Setting the mean nearest-neighbour distance of Si2Ge (Cm) through the strain along [001] under uniaxial stress

Here is the question. At which strain along [001] under uniaxial stress does the mean nearest-neighbour distance of Si2Ge (Cm) reach 2.3855 Å, within 0.0004 Å? We answer it with PBE calculations in GPAW. The catch is that runs exist for -0.75, 0, +0.75 and +1.5 % and for nothing in between.

First try: +0.75 %. That gives 2.3923 Å. Right now we are too high. From physics, stretching a crystal usually moves its atoms apart. So the next run should use -0.75 %. That run gives 2.3858 Å. That is close enough to the target. The search took two runs.